Dependence of the volume per atom of GaBN2 (P-4m2) on strain along [110] under uniaxial stress

At which strain along [110] under uniaxial stress does the volume per atom of GaBN2 (P-4m2) come to 8.38 Å³, within 0.01 Å³? The question is addressed by calculations with SCAN+rVV10, carried out in VASP. Runs can be carried out at -1, 0, +1 and +2 %, and at no other settings.

Starting at -1 %, the calculation returns 8.31 Å³. Given that stretching a crystal usually gives it more volume, and that the present value is too low, the setting 0 % follows. Its result is 8.34 Å³. According to a linear estimate from the last two runs, the target lies at about +1.3 %. A run at the nearest available setting, +1 %, gives 8.38 Å³. That value is acceptable, and the search is complete.